Using PBE in VASP, we search for the biaxial strain in the (100) plane that brings the volume per atom of Ba2HfTiO6 (P4/mmm) to 13.86 Å³, accepting any result within 0.03 Å³. The setup allows runs at -1.6, -0.8, 0, +0.8 and +1.6 % only, and nothing in between.

Our first calculation was done at 0 %. It gives 14.01 Å³. Our current value was too high. Physics helps here: stretching a crystal usually gives it more volume. That fixes the side of the next setting, -1.6 %, and the run there gave 13.70 Å³. Drawing a straight line through the last two results puts the target at roughly -0.77 %. The next run was therefore at -0.8 %, the nearest available setting, and gives 13.86 Å³. That result falls inside the tolerance, and the search ends after three runs.